Which of 11 crystals that contain magnesium has a formation energy of -0.3515 eV/atom, within 0.0700 eV/atom? Formation energy is calculated for one candidate at a time with LDA in SIESTA.

The mean nearest-neighbour distance of each candidate is known from earlier calculations:

| candidate | structure | mean nearest-neighbour distance (Å) |
|---|---|---|
| Mg2In2HgSi | Pm | 2.7672 |
| Mg2Al2Te2S3 | P-3m1 | 2.4202 |
| K4Mg4Sb3As | I4mm | 3.0171 |
| Mg5HgTe3S3 | P3m1 | 2.5619 |
| MgAgP | P-62m | 2.5942 |
| Mg3H3N | Pm-3m | 2.0907 |
| Mg3Ga2Cl2O5 | I4/mmm | 2.1221 |
| MgCd6O7 | C2/m | 2.2565 |
| MgGe2SnO4 | I4mm | 2.0383 |
| CaMg14W | P-6m2 | 2.9680 |
| MgZrNi2Sb2 | R3m | 2.5614 |

For crystals that contain magnesium, earlier results indicate that the formation energy is mostly higher where the mean nearest-neighbour distance is larger. Candidates are selected accordingly.

Candidate 1: Mg3Ga2Cl2O5, result -2.1737 eV/atom. Too low. Next candidate with a larger mean nearest-neighbour distance: CaMg14W (2.9680 Å), result 0.1708 eV/atom. Linear estimate from the last two results: mean nearest-neighbour distance ≈ 2.7796 Å. Nearest remaining candidate: Mg2In2HgSi (2.7672 Å), result -0.0823 eV/atom. A straight line through the last two results puts the target at a mean nearest-neighbour distance of about 2.5536 Å. Of the candidates left, MgZrNi2Sb2 comes nearest, at 2.5614 Å, and it gives -0.5737 eV/atom. Fitting a straight line to the last two points gives a mean nearest-neighbour distance of about 2.6545 Å. MgAgP, at 2.5942 Å, is the nearest match left. It yields -0.3357 eV/atom. Search complete: this crystal meets -0.3515 eV/atom.